Here the biaxial strain in the (001) plane serves as the setting to be tuned. The goal is a density of 4.70 g/cm³ for K2HfF6 (C2/c), within 0.01 g/cm³, as calculated with PET-OMAD-S in UPET 0.3.1. The search is restricted to -1, 0, +1 and +2 %, since runs are possible at these settings alone.

Starting at -1 %, the calculation returns 4.88 g/cm³. It is known that stretching a crystal usually lowers its density. With the current value too high, this fixes the side on which the next setting lies. The run at +1 % gave 4.75 g/cm³. A linear estimate from the last two results points to about +1.8 %. The run at +2 %, the closest available setting, gives 4.70 g/cm³. This result lies within the tolerance, so the search ends here.

The runs described above are summarised below in chronological order.

```
strain (%)  density (g/cm³)
-1                     4.88
1                      4.75
2                      4.70
```